This section determines the biaxial strain in the (001) plane at which Pd3PtGe4 (Pm) has a mean nearest-neighbour distance of 2.5265 Å, to within 0.0010 Å, using PBE calculations in SIESTA 5.4.2. Only a fixed set of settings could be run, namely -3, -2, -1 and 0 %.

At 0 %, the first calculation yielded 2.5355 Å. The last result was too high, and because stretching a crystal usually moves its atoms apart, the following run used -2 %. It returned 2.5222 Å. According to a linear estimate, the target lies at about -1.4 %. The run at -1 %, as close to this as the settings allow, gave 2.5271 Å. I reached the target after three runs: -1 % gives 2.5271 Å.